# A target effective electron mass among crystals of space group I4/mmm that contain oxygen

This search goes through 12 crystals of space group I4/mmm that contain oxygen to find an effective electron mass of 0.31 mₑ, within 0.01 mₑ. One candidate is calculated at a time, using PBEsol in Quantum ESPRESSO 7.5. Earlier calculations give the band gap for each candidate, as listed below.

| candidate | band gap (eV) |
|---|---|
| SiO2 | 5.40 |
| Mg2ZnO3 | 2.37 |
| CsAgO | 1.42 |
| RbAgO | 1.48 |
| KAgO | 1.55 |
| KCuO | 1.26 |
| NaAgO | 1.30 |
| SrO2 | 2.79 |
| Ca2SnO4 | 2.93 |
| Sr3Ga2O6 | 1.28 |
| Ba3Pb2O7 | 0.36 |
| CaZn2O3 | 1.16 |

Among crystals of space group I4/mmm that contain oxygen, a larger band gap mostly goes with a larger effective electron mass, according to earlier results. The search uses this as a guide.

The search starts with CsAgO, which gives 0.39 mₑ. That is too high, so the next candidate has a smaller band gap: Ba3Pb2O7, with 0.36 eV. It gives 0.31 mₑ. This is the crystal the search was aiming for.